For LiAgSnSb2 (P-4m2), the share of Sb replaced by As is adjusted until the volume per atom comes to 28.5 Å³, within 0.2 Å³. The volume per atom is calculated with PET-OMat-S in UPET 0.3.1. Runs are available only at 0, 25, 50, 75 and 100 %.

Starting at 75 %, the calculation gives 24.9 Å³. The value is below the target. The direction is not yet known. A second run at 25 % gives 27.2 Å³. The result is closer but not yet there. A run further on, at 0 %, gives 28.4 Å³. This value lies close enough to the target of 28.5 Å³. The search is complete.